## Pressure required for a target density in La2CoNi (R3m)

The question is which pressure brings the density of La2CoNi (R3m) to 7.02 g/cm³, with a tolerance of 0.05 g/cm³. It is answered with PBE calculations in Quantum ESPRESSO 7.5. No runs can be made at settings other than 0, 2, 4 and 6 GPa.

The first run, at 0 GPa, gives 6.33 g/cm³. So far the result is too low. It is known that pressure raises the density. This points to 4 GPa as the next setting, and it gives 7.02 g/cm³. With this result the target of 7.02 g/cm³ is met within the tolerance, after two runs in total.